### Ionisation energy of WMoTe4 (single layer) as a function of biaxial strain in its plane

For WMoTe4 (single layer), the ionisation energy should be 5.337 eV, within 0.008 eV. Which biaxial strain in its plane gives this? PBE0@PBE calculations in GPAW 26.7.0 are used to find out. Before these calculations, the structures were relaxed with PBEsol. The available settings are -2, -1, 0, +1 and +2 %, and no others.

First run: -1 %. Result: 5.254 eV.

The result is too low. To find which way to go, the next run is at -2 %. It gives 5.227 eV.

From the last two runs, a straight line puts the target at about +2.1 %. The nearest setting is +2 %. There we get 5.357 eV.

A straight line through the last two runs reaches the target at about +1.4 %. The nearest available setting is +1 %. It gives 5.319 eV.

The results for +1 % and +2 % bracket 5.337 eV. Both miss the tolerance. We report +1 % as the closest, with 5.319 eV. A straight line through the two results gives about +1.5 % for the target.